# The minimum direct gap of InN (zinc blende) as a function of shear strain between [110] and [001]: work so far

At which shear strain between [110] and [001] does InN (zinc blende) reach a minimum direct gap of 0.42 eV, within 0.01 eV? We settle this with HSE06 calculations done in the unnamed code. The available settings are 0, +2.25, +4.5 and +6.75 %, and any answer must come from this list.

The first run, at 0 %, gives 0.53 eV. The first run already used the setting at the end of the range, and its value came out too high. Only settings on one side remain, so the next run used +4.5 %, which gave 0.43 eV. We stop here. At +4.5 % the result is 0.43 eV, close enough to 0.42 eV, and two runs were needed.